Among 9 crystals of space group Fmmm, we search for one with a Fermi velocity of 2.06 ×10⁵ m/s, within 0.10 ×10⁵ m/s. Candidates are calculated one at a time with LDA (VWN) in FLEUR MaX-R8.1. The underlying structures come from a prior relaxation with PBEsol. Known values of the mean atomic mass for the candidates:

```
candidate  mean atomic mass (u)
CoRu2                      87.0
AlW2                      131.6
Fe2Co                      56.9
CoW2                      142.2
TiW2                      138.5
Mn2Co                      56.3
WMo2                      125.2
ReMo2                     126.0
Re2W                      185.4
```

For crystals of space group Fmmm, earlier results show mean atomic masses and Fermi velocities rising together in most cases, and the choice of candidates follows this. The search begins with CoW2, at 4.85 ×10⁵ m/s. The result is too high. Next is CoRu2, whose mean atomic mass is lower (87.0 u), giving 3.08 ×10⁵ m/s. To lower the result, Fe2Co is chosen for its lower mean atomic mass of 56.9 u. It gives 3.17 ×10⁵ m/s. The result for Fe2Co runs against the rule of thumb and away from the target, showing that more than the mean atomic mass counts. The search goes on. To lower the result, Mn2Co is chosen for its lower mean atomic mass of 56.3 u. It gives 2.12 ×10⁵ m/s. The result meets the target of 2.06 ×10⁵ m/s within tolerance, and the search ends with this crystal after four runs.